At what biaxial strain in the (001) plane does the mean nearest-neighbour distance of HfTi3Si4 (P2_1/m) equal 2.505 Å to within 0.001 Å? This is determined by MACE-MPA-0 calculations in MACE. Only the settings -1.5, 0, +1.5 and +3 % can be computed.

A first calculation at 0 % returns 2.486 Å. Present result: too low. Relevant relation: stretching a crystal usually moves its atoms apart. Next setting: +1.5 %. Result at +1.5 %: 2.497 Å. A straight line through the last two runs reaches the target at about +2.6 %. The nearest available setting is +3 %, which gives 2.505 Å. The deviation from 2.505 Å is within the tolerance. The search is complete after three runs.